Which share of S replaced by Se gives Mo2TeS3 (single layer) a lattice parameter a of 3.3453 Å, within 0.0060 Å? Runs with PET-MAD-S 1.6 in UPET settle the question. Calculations are available only at the following settings: 0, 33.3, 66.7 and 100 %.

The search begins at 100 %, with a result of 3.3900 Å.

A value that is too high at an extreme setting leaves one direction open. The search moves to 66.7 %, which gives 3.3494 Å.

The value falls inside the tolerance around the target, 3.3453 Å, and the search ends.